We want to find the strain along [010] under uniaxial stress that brings the band gap of Ga3AlN4 (Amm2) to 2.22 eV, give or take 0.01 eV, using PBEsol in VASP 6.6.1. Runs can be done at -1, 0, +1 and +2 %, but not at any setting in between or beyond.

We start at +1 % and get 2.15 eV.

The value is below the target, but one run alone cannot tell us which way to move. A second run at -1 % gives 2.22 eV.

That meets the target of 2.22 eV. The search is complete after two runs.